The question is at which pressure the lattice parameter a of GaInSb2 (R3m) reaches 4.4580 Å, within 0.0090 Å. I answer it with PBE calculations in GPAW 26.7.0. My runs are limited to 0, 1.5, 3 and 6 GPa.

The first run, at 3 GPa, gives 4.4375 Å. The value so far is too low. Since pressure usually shortens the lattice parameters, I moved to 0 GPa, which gave 4.5341 Å.

The runs at 0 GPa and 3 GPa bracket the target. The next run, at 1.5 GPa, gives 4.4822 Å. I have to report that none of the settings fits. 1.5 GPa and 3 GPa are neighbours and bracket 4.4580 Å, but both are outside tolerance. Of the two, 3 GPa is closer at 4.4375 Å. A linear estimate between them gives about 2.3 GPa.